Among 8 single layers, we look for one whose ionisation energy equals 6.767 eV, within 0.050 eV, calculating one candidate after another with PBE0@PBE in GPAW 26.7.0. A relaxation with PBE precedes these calculations and supplies the crystal structures.

For each candidate, earlier calculations supply the band gap, shown in the table that follows.

```
candidate  band gap (eV)
SnI2               3.401
Mo3Te4Se2          2.317
Sb2TeSe2           1.792
AuCl               4.040
GaSe               3.262
GaInSe2            2.954
WSe2               2.675
BiSbTeSe2          1.867
```

The choice follows a trend in earlier results for single layers: where the band gap is larger, the ionisation energy is mostly higher as well.

The first candidate is Mo3Te4Se2, with an ionisation energy of 5.435 eV.

Since the value is too low, the next choice is AuCl, with a larger band gap of 4.040 eV. The calculation returns 6.789 eV.

This crystal matches the target of 6.767 eV, so no further candidate is needed.